The share of In replaced by Al is to be found at which In3SbAs2 (I-4m2) has a lattice parameter c of 18.453 Å, within 0.060 Å. Calculations are done with PBEsol in VASP 6.6.1. Runs can be performed at the following settings only: 0, 16.7, 66.7, 83.3 and 100 %.

The search begins at 83.3 %, which gives 17.719 Å. This lies below the target. For a second point, the run at 100 % gives 17.514 Å. A straight line through the last two runs reaches the target at about 24 %. The nearest available setting, 16.7 %, gives 18.456 Å. This is close enough to the target. The search was completed in three runs.